The aim was to find which of 14 films that contain germanium had an ionisation energy of 4.826 eV, within 0.100 eV. The ionisation energy was calculated for one candidate at a time with LDA in SIESTA 5.4.2. Before these calculations, all structures were relaxed with PBE.

Before the search, the band gap of each candidate was already known from earlier calculations:

| candidate | crystal structure | film | band gap (eV) |
|---|---|---|---|
| SiGe4(001) | C2/m | 16.5 Å, H-capped | 0.779 |
| MgGeN2(100) | Pna2_1 | 11.1 Å | 1.235 |
| GeO2(001) | rutile | 5.8 Å | 2.016 |
| Ga2Ge2O7(001) | C2/c | 9.3 Å | 2.642 |
| In2Ge2O7(110) | C2/m | 16.0 Å | 1.258 |
| Si2Ge3Sn(11-20) | P3m1 | 4.1 Å, H-capped | 1.905 |
| HfGeO4(001) | I4_1/a | 7.9 Å | 3.360 |
| Si2Ge5C3(11-20) | R3m | 6.9 Å | 0.175 |
| SiGe2Sn(11-20) | R3m | 6.3 Å, H-capped | 1.171 |
| Si5Ge(010) | Imm2 | 11.7 Å, H-capped | 0.904 |
| AuGe2SbTe5(11-20) | P3m1 | 4.2 Å | 0.264 |
| ZnGeO3(11-20) | R-3 | 10.1 Å | 1.610 |
| Ge3Sn(100) | Pmn2_1 | 4.2 Å, H-capped | 2.513 |
| K2Au2GeSe4(010) | Fddd | 7.0 Å | 1.861 |

The choice of the next candidate was guided by earlier results for films that contain germanium: in these, a larger band gap was mostly found together with a higher ionisation energy. The first calculation, for AuGe2SbTe5(11-20), gave an ionisation energy of 4.516 eV. This was too low, so a crystal with a larger band gap came next: Si5Ge(010), with a band gap of 0.904 eV. It gave 4.678 eV. From the last two results, a straight line pointed to a band gap of about 1.489 eV. The remaining crystal closest to this was ZnGeO3(11-20), with 1.610 eV. Its result was 7.544 eV. Being too high, this pointed to a crystal with a smaller band gap. The choice was SiGe2Sn(11-20), with 1.171 eV, and it gave 4.817 eV. This crystal satisfied the target within the tolerance, and no further candidates were checked.